## Finding the biaxial strain in its plane that gives VMoTeS3 (single layer) a chosen mean nearest-neighbour distance

This section looks for the biaxial strain in its plane at which the mean nearest-neighbour distance of VMoTeS3 (single layer) comes to 2.4151 Å (to within 0.0020 Å). The calculations use PET-OMat-S in UPET. The choice of settings is limited to -2.4, -1.2, 0, +1.2 and +2.4 %, and no further values can be calculated.

The search starts at 0 %. The result there is 2.4328 Å.

The value so far is too high. Since stretching a crystal usually moves its atoms apart, the next setting to try is −2.4 %, which gives 2.4153 Å. Since this is close enough to 2.4151 Å, the search ends at this point.